The aim is to find the strain along [001] under uniaxial stress that brings the transverse strain of TiSnS4 (Imma) to -0.295 % within 0.030 %. We calculate this with PBE in VASP. We compute this quantity only at -1, -0.5, +0.5 and +1 %.

The first run, at +0.5 %, gives -0.142 %.

Because a crystal that is stretched in one direction usually shrinks across it and the present value is too high, we choose +1 % as the next setting. It gives -0.280 %.

This result lies within the tolerance, and the search ends.